We search for the pressure at which the lattice parameter a of InNiAu2Sn (P3m1) reaches 4.424 Å within 0.003 Å, computing each run with PBE in CP2K. The setup permits runs at 0, 1.5, 3 and 4.5 GPa. No intermediate or further settings enter the calculation.

We begin with a run at 0 GPa. It gives 4.488 Å. The current value is too high. Since pressure usually shortens the lattice parameters, the search moves to 1.5 GPa, which gives 4.464 Å.

A straight line through the two latest runs points to about 4.0 GPa. The closest available setting, 4.5 GPa, returns 4.423 Å. That meets the tolerance, so no further run is needed.

We collect every run from the steps above in the following table, in the order of execution.

```
pressure (GPa),a (Å)
0,4.488
1.5,4.464
4.5,4.423
```